Calculations with MACE-MPA-0 in MACE are used to determine the biaxial strain in the (010) plane at which NaLi2Bi3S6 (C2/m) reaches a volume per atom of 23.3 Å³, allowing a deviation of 0.1 Å³. Calculations are available only at -1.5, 0, +1.5 and +3 %, so the answer can be given only in terms of these settings.

The first setting tried is 0 %, which gives 22.7 Å³.
The value obtained so far is too low, and since stretching a crystal usually gives it more volume, the next run was placed at +3 %, which gave 23.8 Å³.
A linear estimate from the two latest runs gives about +1.6 % for the target, and the nearest available setting, +1.5 %, produces 23.2 Å³.
With this value inside the tolerance, the search is complete, having taken three runs in total.

All of the calculations mentioned in this section are gathered in the following table, which preserves the order in which they were made.

```
strain (%)  volume per atom (Å³)
0                           22.7
3                           23.8
1.5                         23.2
```